### A crystal with the wanted linear thermal expansion coefficient at 300 K among crystals that contain boron

The question was which of these 8 crystals that contain boron has a linear thermal expansion coefficient at 300 K of 4.3 ×10⁻⁶/K, give or take 0.1 ×10⁻⁶/K. I ran the candidates one by one with PBE in Quantum ESPRESSO. From earlier calculations, the candidates have the following shear moduli.

| candidate | structure | shear modulus (GPa) |
|---|---|---|
| BN | wurtzite | 382.8 |
| BN | zinc blende | 384.7 |
| BP | zinc blende | 162.2 |
| TiB2 | P6/mmm | 258.1 |
| AlBAs2 | P-4m2 | 61.4 |
| B2AsN | P-4m2 | 167.9 |
| BAs | zinc blende | 125.1 |
| HfTi2B6 | R-3m | 247.1 |

Among crystals that contain boron, a higher shear modulus mostly goes with a smaller linear thermal expansion coefficient at 300 K. That guides the choice here.

1. The first candidate was AlBAs2. Its linear thermal expansion coefficient at 300 K came out at 5.5 ×10⁻⁶/K.
2. Too high. Next was BP, with a higher shear modulus of 162.2 GPa. The result was 3.1 ×10⁻⁶/K.
3. The last two results, on a straight line, call for a shear modulus near 111.8 GPa. Among the remaining crystals, BAs is closest with 125.1 GPa. Its result was 4.3 ×10⁻⁶/K.

That matches 4.3 ×10⁻⁶/K within the tolerance. This is the one. It took three runs.